Here we search for the pressure that brings the lattice parameter a of Mg2SiO4 (spinel) to 8.011 Å, to within 0.005 Å. Each trial is a calculation with PBEsol in VASP 6.6.1. Only 0, 2.5, 5 and 7.5 GPa are available as settings for the runs, and any answer must be chosen from among them.

We begin with a first run at 2.5 GPa, which gives 8.042 Å.

Since the result so far is too high and since pressure usually shortens the lattice parameters, the sensible next step is 5 GPa. Running it gives 8.008 Å.

This is close enough to 8.011 Å to count as a match, so no further runs are needed. In total we made two runs.